Searching crystals of four elements for a target minimum direct gap

Which of 12 crystals of four elements has a minimum direct gap of 3.087 eV, within 0.200 eV? The minimum direct gap is calculated for one candidate at a time. The calculations use PBE in Quantum ESPRESSO.

For each candidate, the formation energy has already been calculated. The values are collected below.

| candidate | structure | formation energy (eV/atom) |
|---|---|---|
| Ba2TaBiO6 | C2/m | -2.52 |
| LuYAl2O6 | Fm-3m | -3.14 |
| Li2VCo3O8 | R-3m | -1.62 |
| ScAl2In3N6 | P31m | -0.62 |
| Mg2SiGeO6 | R3 | -2.39 |
| YSc2In3N6 | Cm | -0.73 |
| TiSi2SnO8 | Pmmm | -2.27 |
| SrGaGeH | P3m1 | -0.49 |
| LiSiBO4 | I-4 | -2.58 |
| YSc2In2N5 | Immm | -0.95 |
| LaCuNCl | R3m | -1.11 |
| Si3Ge2SnN8 | Pm | -0.42 |

For crystals of four elements, earlier results link two properties. When the formation energy is higher, the minimum direct gap is mostly smaller. The search follows this trend.

1. First comes LaCuNCl. Its result is 2.193 eV.
2. That is too low. So the next crystal should have a lower formation energy. The choice is Li2VCo3O8, with a formation energy of -1.62 eV/atom. It gives 0.275 eV.
3. The result for Li2VCo3O8 moved away from the target. This goes against the rule of thumb. So the formation energy is not all that counts. The search goes on. To raise the result, we look for a crystal with a lower formation energy. LuYAl2O6, at -3.14 eV/atom, gives 3.035 eV.

That is close enough to 3.087 eV. So this crystal is the answer. It took three runs.